### Which of the crystals that contain manganese has the wanted formation energy

We look for a crystal among 10 crystals that contain manganese with a formation energy of -2.4588 eV/atom. A deviation of up to 0.0900 eV/atom is accepted. Each candidate is calculated separately with VASP 6.6.1 at the PBE level. Earlier calculations cover the mean nearest-neighbour distance of each candidate. The values are collected in this table.

| candidate | mean nearest-neighbour distance (Å) |
|---|---|
| MnCo2Ni (P4mm) | 2.46 |
| Y2MnCoO6 (P-6m2) | 1.98 |
| MnCoPd2 (Pmmm) | 2.67 |
| SrMn4PbO6 (Cmmm) | 2.05 |
| CaMnO3 (I4/mcm) | 2.00 |
| Mn2CuAuAs2 (P-4m2) | 2.57 |
| LaMnSi2 (Cmcm) | 2.56 |
| Mn3Co3Ni4 (P4mm) | 2.47 |
| MnFe3Ni4 (I4/mmm) | 2.53 |
| MnCdO3 (I4/mcm) | 1.99 |

In earlier results for crystals that contain manganese, candidates whose mean nearest-neighbour distance is larger mostly have a formation energy that is higher. We rely on this when choosing.

1. First up is MnCdO3, with a formation energy of -1.3546 eV/atom.
2. This is too high. So we pick a crystal with a smaller mean nearest-neighbour distance: Y2MnCoO6, at 1.98 Å. It gives -2.4314 eV/atom.

This crystal matches the target within the tolerance. The search is done.